# Search over share of Al replaced by Ga for a target formation energy of Al2InN3 (Cmc2_1)

At which share of Al replaced by Ga does the formation energy of Al2InN3 (Cmc2_1) reach -0.44 eV/atom, within 0.03 eV/atom? SevenNet-0 calculations in SevenNet 0.13.0 are used to find out. Only 0, 25, 50, 75 and 100 % can be used as settings for the runs.

Starting from 100 % gives -0.30 eV/atom.

Since the first run, at the extreme setting, came out too high, the search can only move in one direction. 75 % comes next and gives -0.46 eV/atom.

That matches the target of -0.44 eV/atom within the tolerance, and the search stops here.

Interpolation between the runs puts the exact value of -0.44 eV/atom at about 78.1 %.